Which of 10 crystals of space group P2_1 has a minimum direct gap of 6.23 eV, within 0.10 eV? Candidates were calculated one after another with LDA in GPAW. Structural relaxation had been carried out beforehand with PBEsol. The mean atomic mass of each candidate is already known and listed below.

| candidate | mean atomic mass (u) |
|---|---|
| TiNbNO3 | 33.8 |
| HfNbNO3 | 55.6 |
| YTaO4 | 55.6 |
| SiGeO4 | 27.5 |
| Cs2HgCl4 | 86.9 |
| WMoO6 | 47.0 |
| Co2SbAsSe2 | 78.7 |
| ZrNbNO3 | 41.0 |
| Cs2HgI4 | 139.1 |
| SiCO4 | 17.3 |

Guided by earlier results for crystals of space group P2_1, candidates were chosen on the basis that a higher mean atomic mass mostly goes with a smaller minimum direct gap among them. With YTaO4 as the first candidate, the minimum direct gap is 3.23 eV. Being too low, the value calls for a lower mean atomic mass. For SiCO4, with 17.3 u, the result is 6.25 eV. No other candidates were needed, because this crystal meets the target of 6.23 eV within the tolerance.